The target is a density of states near the Fermi level of 0.319 states/eV per atom, with a tolerance of 0.030 states/eV per atom, and the candidates are 13 films that contain ruthenium. Their density of states near the Fermi level is calculated one by one with PBE in VASP. The mean nearest-neighbour distance of each candidate, known from earlier calculations, is listed in the table below.

| candidate | crystal structure | film | mean nearest-neighbour distance (Å) |
|---|---|---|---|
| Cu2Ru3(111) | – | 11 Å, Cu at the surface | 2.6500 |
| FeNi2Ru(101) | – | 8 Å, Ru at the surface | 2.5076 |
| Ni2RuSi6(110) | Immm | 12.7 Å | 2.3307 |
| IrRuSi4(11-20) | R-3m | 4.0 Å | 2.3796 |
| ScTiRu2(110) | – | 9 Å, Ti at the surface | 2.6109 |
| VRuO4(010) | Cmmm | 10.0 Å | 1.8810 |
| PdRu(0001) | – | 9 Å, Pd at the surface | 2.6370 |
| NiRuSi4(100) | C2/m | 12.5 Å | 2.3411 |
| PdRuSi4(11-20) | R-3m | 4.0 Å | 2.4176 |
| LiGa2Ru(110) | – | 11 Å, Ga at the surface | 2.5780 |
| Ru2W4Mo3(001) | – | 14 Å, Ru at the surface | 2.6447 |
| AgRu(11-20) | WC type | 5.4 Å | 2.5368 |
| TaNb3Ru4(010) | Cmmm | 6.0 Å | 2.6203 |

The choice was guided by a trend seen in earlier results for films that contain ruthenium, namely that a larger mean nearest-neighbour distance mostly comes with a higher density of states near the Fermi level.

As a starting point, PdRu(0001) is calculated, giving a density of states near the Fermi level of 1.094 states/eV per atom. The value exceeds the target, and the search therefore moves to a smaller mean nearest-neighbour distance. For Ni2RuSi6(110), with a mean nearest-neighbour distance of 2.3307 Å, the result is 0.290 states/eV per atom. With this result the search is complete: this crystal is the one that was looked for, and it took two runs to find it.